# Si3GeO8 (Pmmm): solving for the strain along [001] under uniaxial stress that yields a given minimum direct gap

At what strain along [001] under uniaxial stress does Si3GeO8 (Pmmm) reach a minimum direct gap of 6.789 eV, to within 0.008 eV? To find out, we run PBE0@PBE calculations in GPAW at several settings. The geometries going into these calculations come from a prior relaxation with PBEsol. Only the following settings are available for runs: -1.5, -1, -0.5 and 0 %.

At -1.5 %, the first calculation comes out at 6.896 eV.

With the first run at the end of the range already too high, every remaining candidate lies on one side. The workflow picks -0.5 % and obtains 6.792 eV.

That is close enough to 6.789 eV, and the search ends after two runs.